### Matching a wanted Young's modulus within crystals of space group Pmmn

Candidates: 16 crystals of space group Pmmn. Target Young's modulus: 140.9 GPa, within 10.0 GPa. Method: MACE-MPA-0 in MACE, one candidate at a time. Earlier calculations give the volume per atom of each candidate:

```
candidate  volume per atom (Å³)
VCu3                      12.60
TiNi2Ge                   12.71
SrCo2AsP                  17.51
BaSrCuO3                  16.20
InPtSn                    22.85
Cu3Sn                     14.43
ZrNbC2                    12.24
Li6BiSb                   18.29
Cs3AgGe4                  38.39
LiSbSe2                   23.79
CrNi3                     11.12
FePd3                     14.77
TiSiGe2O8                  9.49
Ru3Sb                     14.96
SiGeSn2O8                 10.70
Cs3CuGe4                  36.49
```

The choice is guided by earlier results for crystals of space group Pmmn. There, a larger volume per atom usually means a lower Young's modulus. InPtSn is calculated first. It gives 77.5 GPa. The result falls short of the target. So the search moves to a smaller volume per atom, picking Li6BiSb (18.29 Å³). The result is 59.4 GPa. The result for Li6BiSb moved away from the target. This goes against the rule of thumb. The volume per atom alone does not decide the outcome. As the result is below the target, VCu3 was chosen next for its smaller volume per atom (12.60 Å³). This gives 136.6 GPa. This is the crystal sought. The search ends.